Among 9 crystals of space group I4/mmm, one with a density of 8.015 g/cm³ is sought, within 0.200 g/cm³. The density comes from PET-OMat-S runs in UPET, one candidate after the other. The table lists the known mean atomic mass for each candidate.

| candidate | mean atomic mass (u) |
|---|---|
| AlInCoNi | 64.9 |
| CsTi2P2 | 58.1 |
| Be12Fe | 12.6 |
| SrVP2 | 50.1 |
| Mn2CoNi12Pt | 66.8 |
| Nb4CrN5 | 49.4 |
| Al3Fe4 | 43.5 |
| TiNbAl12W2 | 52.0 |
| Al2Ni5Pd | 56.7 |

Among crystals of space group I4/mmm, a higher mean atomic mass has mostly gone with a higher density in earlier results. The choice follows this trend.

Mn2CoNi12Pt comes first. Its density is 9.715 g/cm³. That is too high, so the next candidate has a lower mean atomic mass: CsTi2P2, at 58.1 u. It gives 3.560 g/cm³. A linear estimate from the last two results gives a mean atomic mass of about 64.4 u. The closest remaining candidate is AlInCoNi, with 64.9 u. It gives 7.840 g/cm³. The result lies within the tolerance, so this is the crystal being sought.